Which of 9 crystals that contain boron has a minimum direct gap of 0.69 eV, within 0.10 eV? The minimum direct gap is calculated for one candidate at a time. The calculations use PBE in ABINIT 10.8.3.

Earlier calculations give the formation energy of each candidate. The table lists them.

| candidate | formation energy (eV/atom) |
|---|---|
| Sc3B5N8 (C2) | -1.111 |
| AlB5P6 (Cm) | -0.293 |
| B6Sb (R-3m) | 0.027 |
| B2PN (P-4m2) | -0.287 |
| KBH4 (F-43m) | -0.395 |
| BP (zinc blende) | -0.426 |
| GaB5P6 (Cm) | -0.279 |
| AlInBN3 (Cm) | -0.438 |
| GaB2P3 (I-4m2) | -0.230 |

The choice is guided by earlier results. In crystals that contain boron, the formation energy and the minimum direct gap mostly move in opposite directions. A higher formation energy points to a smaller minimum direct gap.

The search begins with B2PN. The minimum direct gap is 0.50 eV. That is too low. So the next crystal should have a lower formation energy. The choice is AlB5P6, with a formation energy of -0.293 eV/atom. It gives 0.55 eV. Too low. The next candidate needs a lower formation energy. That is KBH4, at -0.395 eV/atom. Its result is 6.43 eV. The search ends here without a match. The results so far and the guiding rule place the wanted formation energy between -0.395 eV/atom and -0.293 eV/atom. No untried candidate falls in that range. The closest result came from AlB5P6, with 0.55 eV.